A band gap of 1.265 eV, within 0.200 eV, is the target of this search among 14 crystals that contain magnesium. For each candidate, the band gap is obtained from a separate PBE calculation in GPAW.

Below, each candidate is listed with its formation energy from earlier calculations.

```
candidate,formation energy (eV/atom)
Mg2Cd2Te3Se (Pmm2),-0.73
MgCdSe2O8 (C2/m),-1.11
MgIn2SnO6 (P-6m2),-1.64
MgZrHg6 (P-6m2),-0.06
LaMg2TaO6 (R-3),-2.87
MgZn2O3 (C222_1),-1.81
Li2MgSn (P6_3/mmc),-0.32
Ba2Mg3Zr2Co2 (P2/m),0.10
MgAlAg2 (Heusler),-0.19
Mg2TiSiO6 (R3),-2.77
SrMgF4 (Cmc2_1),-3.69
MgZnO2 (Pmmn),-1.99
MgZn2CdTe4 (P3m1),-0.55
Lu2MgSe4 (spinel),-1.65
```

For crystals that contain magnesium, it is known from earlier results that a higher formation energy is mostly accompanied by a smaller band gap. This trend is used to select the next candidate. A first calculation is made for MgZn2O3, yielding 1.482 eV. The last result exceeds the target. A candidate with a higher formation energy is therefore calculated: Lu2MgSe4 (-1.65 eV/atom), which yields 1.423 eV. The target is met by Lu2MgSe4, with a value of 1.423 eV. The search required two runs.